# Finding a crystal with a wanted formation energy among crystals of space group I-42m

Among 9 crystals of space group I-42m, which has a formation energy of -0.622 eV/atom? We accept a deviation of 0.050 eV/atom. The formation energy comes from PBEsol calculations in the unnamed code, one candidate at a time. The mean nearest-neighbour distance of every candidate is known from earlier calculations. The table lists them.

| candidate | mean nearest-neighbour distance (Å) |
|---|---|
| CdCu2SiTe4 | 2.5778 |
| TiFeCu2Se4 | 2.3841 |
| GaCd2AgS4 | 2.3741 |
| SrNbAl2O6 | 1.9746 |
| Zr2HfTiS8 | 2.4282 |
| Cs3NbO8 | 1.8873 |
| Na4Zn3HgAs4 | 2.7313 |
| Ag2HgGeSe4 | 2.4829 |
| Zn2GaCuS4 | 2.2870 |

Earlier results on crystals of space group I-42m show mean nearest-neighbour distance and formation energy rising together in most cases. So a larger mean nearest-neighbour distance points to a higher formation energy. First comes TiFeCu2Se4, with a result of -0.372 eV/atom. The value is too high. Next comes GaCd2AgS4, whose mean nearest-neighbour distance is smaller, at 2.3741 Å. It gives -0.587 eV/atom. This crystal fits. No further candidate is needed.